Screening elastic constants C13 of crystals of space group P4/mmm that contain oxygen

The aim is an elastic constant C13 of 104.1 GPa, within 3.0 GPa, among 10 crystals of space group P4/mmm that contain oxygen. Each candidate gets its own SevenNet-0 calculation in SevenNet. The table below collects the mean nearest-neighbour distance of each candidate, known from previous calculations.

```
candidate,mean nearest-neighbour distance (Å)
Sr2NbSnO6,2.2220
Ba2NbSnO6,2.2529
BaRu2PbO6,2.1698
SrCaGe2O6,2.0629
Sr2TiCrO6,2.1074
Ca2NbSnO6,2.2005
K2NbBiO6,2.2131
TiSnSO2,2.2224
SrCaHf2O6,2.2266
LaTiSeO2,2.2991
```

Guiding the choice: in earlier results for crystals of space group P4/mmm that contain oxygen, those with a larger mean nearest-neighbour distance mostly had a lower elastic constant C13.

Starting with K2NbBiO6, the result is 33.8 GPa. Below target, so the next pick is SrCaGe2O6, whose mean nearest-neighbour distance, 2.0629 Å, is smaller. Result: 104.9 GPa. That matches the target within tolerance, and the search ends with this crystal.